Our question concerns InTe (P-6m2): what biaxial strain in the (0001) plane brings its maximum zone-centre phonon frequency without LO shift to 199.4 cm⁻¹, give or take 0.5 cm⁻¹? To find out, we run PBE+D3(BJ) calculations in VASP 6.6.1. For this task, the runs have been set up at -1.5, -0.75, 0, +0.75 and +1.5 % and at no other settings.

At +1.5 %, where we start, the calculation gives 196.6 cm⁻¹.

Run one took an extreme setting and fell short. Settings on one side are all that is left. Trying +0.75 % gives 199.3 cm⁻¹.

This lies within the tolerance of the target, so the search ends here.